# Finding the strain along [1-100] under uniaxial stress at which MgCdS2 (P3m1) reaches a target transverse strain

Calculations with r2SCAN in VASP are used to determine the strain along [1-100] under uniaxial stress at which the transverse strain of MgCdS2 (P3m1) equals 0.306 %, within a tolerance of 0.040 %. Runs are available at -1, -0.5, +0.5 and +1 % and at no other settings.

The first run, at −0.5 %, gives 0.158 %. It is known that a crystal that is stretched in one direction usually shrinks across it. With the present value too low, the search therefore continues with −1 %, and the result is 0.333 %. With this value the target of 0.306 % is met within the tolerance, and the search is finished.